### Selecting a crystal by formation energy from crystals of space group P3m1 that contain sulfur

The task is to find, among 10 crystals of space group P3m1 that contain sulfur, one with a formation energy of -0.6979 eV/atom within 0.0600 eV/atom. Candidates are calculated one by one with PBE in CP2K.

For each candidate, the mean atomic mass is already available:

| candidate | mean atomic mass (u) |
|---|---|
| CaTiSO2 | 30 |
| Zn3Hg5SeS7 | 94 |
| BaHfS3 | 82 |
| Cd6Te2SeS3 | 92 |
| CaHfS3 | 63 |
| Zn6Hg2SeS7 | 69 |
| MgCdSeS | 62 |
| Zn5CdSe2S4 | 60 |
| Ca3Se2S | 52 |
| Cd8Te3Se4S | 102 |

For crystals of space group P3m1 that contain sulfur, earlier results link a higher mean atomic mass to a higher formation energy in most cases. The choice of the next candidate follows this trend.

1. For the first candidate, Zn3Hg5SeS7, the formation energy comes out as -0.3813 eV/atom.
2. To lower the result, a crystal with a lower mean atomic mass is taken: BaHfS3 (82 u). Its result is -1.6226 eV/atom.
3. A straight line through the last two results puts the target at a mean atomic mass of about 91 u. Of the crystals left, Cd6Te2SeS3 comes nearest (92 u) and gives -0.5673 eV/atom.

After three runs, no crystal has been found. The results and the guiding rule place the mean atomic mass of the wanted crystal between 82 u and 92 u. None of the remaining candidates has a mean atomic mass in this interval. The nearest value, -0.5673 eV/atom, belongs to Cd6Te2SeS3.